The aim is to find the share of Te replaced by S at which the mean nearest-neighbour distance of InTe (single layer) reaches 2.6333 Å, to within 0.0100 Å. This is determined from calculations with PBE in GPAW. Runs can be carried out at 0, 16.7, 50, 83.3 and 100 %, and nowhere in between.

At 0 %, the first calculation gives 2.8438 Å. A value above the target from the first run, taken at an end of the range, leaves only one direction open. Next in that direction is 16.7 %, with a result of 2.7595 Å. On a linear estimate from the two latest runs, the target lies near 42 %. The nearest setting is 50 %, giving 2.6370 Å. This lies within the tolerance, so the search ends here.